## Finding the biaxial strain in the (11-20) plane that gives MnB2 (P6/mmm) the wanted net spin moment per atom

The question is at which biaxial strain in the (11-20) plane the net spin moment per atom of MnB2 (P6/mmm) comes to 0.87 μB, within 0.01 μB. It is settled by r2SCAN calculations run in the unnamed plane-wave code. The settings open to us are limited to -3.6, -2.4, -1.2 and 0 %.

Run one is at 0 % and gives 0.96 μB.

Result too high at the extreme setting used first. Only one side is left to try, starting with −2.4 %: 0.87 μB. This is within the tolerance, so the search ends.